I looked for the share of S replaced by Se at which the formation energy of GaIn3S6 (R3) hits -0.4823 eV/atom (tolerance 0.0040 eV/atom), using PBE in Quantum ESPRESSO. Runs are only available at 0, 33.3, 50, 83.3 and 100 %.

Starting at 50 %: -0.4726 eV/atom. Too high, but one run can't show which way to move. A second run at 83.3 %: -0.4503 eV/atom. A linear estimate from the last two runs points to about 36 %, so I ran the nearest setting, 33.3 %: -0.4829 eV/atom. That is within the tolerance, so the search stops here.